## Screening crystals of the WC type for a chosen density

The question here is which of 10 crystals of the WC type has a density of 3.9 g/cm³, within 0.4 g/cm³. We calculate the density one candidate at a time with WC in SIESTA. The table below gives the mean atomic mass of each candidate, which we know in advance.

| candidate | mean atomic mass (u) |
|---|---|
| WN | 98.92 |
| BP | 20.89 |
| MoP | 63.46 |
| VN | 32.47 |
| FeNi | 57.27 |
| TaAl | 103.97 |
| SiC | 20.05 |
| LiPt | 101.01 |
| AlN | 20.49 |
| HfN | 96.25 |

Earlier results give a useful rule for crystals of the WC type: where the mean atomic mass is higher, the density is mostly higher as well. We let this guide the choice. First up is HfN, with a density of 13.6 g/cm³. The result exceeds the target, so a lower mean atomic mass is needed. SiC has 20.05 u and gives 3.6 g/cm³. This is the crystal we were looking for, so the search ends here.